Goal: a volume per atom of 15.606 Å³ for WMo3 (Pmma), within 0.010 Å³, by adjusting the strain along [001] under uniaxial stress. All runs use PBEsol in VASP. In this workflow I am limited to the settings 0, +1.2, +2.4 and +3.6 %.

The first run, at 0 %, gives 15.453 Å³. The value so far is too low. Since stretching a crystal usually gives it more volume, I moved to +1.2 %, which gave 15.524 Å³. A linear estimate from the last two runs puts the target near +2.6 %, so I run at +2.4 %, the closest setting available. It gives 15.605 Å³. The search is complete after three runs, as the result falls within the tolerance.